The task: find the biaxial strain in the (001) plane at which Ba2ZnMoO6 (Fm-3m) has a band gap of 2.08 eV, within 0.01 eV. We calculate with PBEsol in CP2K. Runs are available at -2.25, -1.5, -0.75 and 0 % and at no other setting, so the answer must be one of these.

Our first setting is −2.25 %. It gives 2.00 eV. Our first choice is the setting at one end of the range, and the result is too low. Only one side is left to search. We continue with −1.5 %, which gives 2.07 eV. That value lies close enough to the target, 2.08 eV, and we stop after two runs.